In this search, the setting that changes is the strain along [001] under uniaxial stress, and the goal is a minimum direct gap of 0.963 eV for BaCdAsF (P4/nmm), within 0.006 eV. All runs use LDA in GPAW 26.7.0. The atomic positions and cell shapes come from an earlier relaxation with PBEsol, a different method from the one used for the values themselves. Only the following settings can be computed: 0, +1, +2 and +3 %.

The first run, at 0 %, gives 0.839 eV.

The first run already used a setting at one end of the available range, and its result came out too low. That leaves only settings on one side to try, so the next run uses +2 %. It gives 0.925 eV.

If the result changed in a straight line, the target would lie at about +2.9 %. The run at +3 %, the nearest available setting, gives 0.966 eV.

The value now falls within the accepted range around the target, so the search is complete after three runs.

The following table gathers the runs from the account above, from first to last.

```
strain (%)  minimum direct gap (eV)
0                             0.839
2                             0.925
3                             0.966
```